## ZnHgSeS (P3m1): pressure required for a given lattice parameter c

This report covers a search for the pressure that gives ZnHgSeS (P3m1) a lattice parameter c of 6.8037 Å within 0.0020 Å, based on PBE calculations in VASP 6.6.1. The available settings are limited to 0, 0.5, 1 and 1.5 GPa, and no runs are possible in between.

At 1 GPa, the first calculation yields 6.7695 Å. The result so far is too low, and pressure usually shortens the lattice parameters. On that basis the search continues with 0 GPa, which returns 6.8033 Å. This agrees with the target within tolerance, which ends the search.